For NiH (rock salt), we want a transverse speed of sound of 7.304 km/s (within 0.200 km/s) and ask which share of Ni replaced by Li gives it. Calculations with PBEsol in Quantum ESPRESSO were used to find out. The calculations could be done at 0, 25, 50 and 100 % only.

The first run, at 0 %, gives 3.122 km/s. The value from the first run, at the extreme setting, was too low. With only one direction left to go, we moved on to 25 %. This run gave 3.507 km/s. The direction was right but the step too short. At 100 %, further along, the result is 7.312 km/s. This meets the target of 7.304 km/s within the tolerance, which ends the search. Interpolated from our runs, the setting for exactly 7.304 km/s is about 99.8 %.